Volume per atom of KNaTiO3 (C2/c) as a function of strain along [010] under uniaxial stress

At which strain along [010] under uniaxial stress does the volume per atom of KNaTiO3 (C2/c) reach 14.10 Å³, to within 0.02 Å³? Calculations with PBEsol in VASP 6.6.1 answer this. Calculations are limited to -3, -1.5, 0, +1.5 and +3 %.

The first run, at −3 %, gives 14.01 Å³. −1.5 % is tried next because the value so far is too low and stretching a crystal usually gives it more volume. The result is 14.11 Å³.

That is within the tolerance, so the search ends here. Exactly 14.10 Å³ would lie at roughly −1.65 %, by interpolation between runs.